Calculations with HSE06@PBE in GPAW determine at which pressure the minimum direct gap of YAlO3 (P3m1) reaches 5.09 eV, to within 0.02 eV. Structures come from a prior relaxation with PBEsol. Only the settings 0, 2, 4 and 6 GPa can be computed.

Run one, at 0 GPa: 4.81 eV.
An extreme setting was tried first and returned a value below the target. The search continues on the one side left, with 2 GPa, which gives 4.95 eV.
By a linear estimate the target lies at about 4.0 GPa. The run at 4 GPa, the nearest setting, gives 5.08 eV.
This matches the target within the tolerance. The search ends here, after three runs.

The runs, in the order performed, are as follows.

| pressure (GPa) | minimum direct gap (eV) |
|---|---|
| 0 | 4.81 |
| 2 | 4.95 |
| 4 | 5.08 |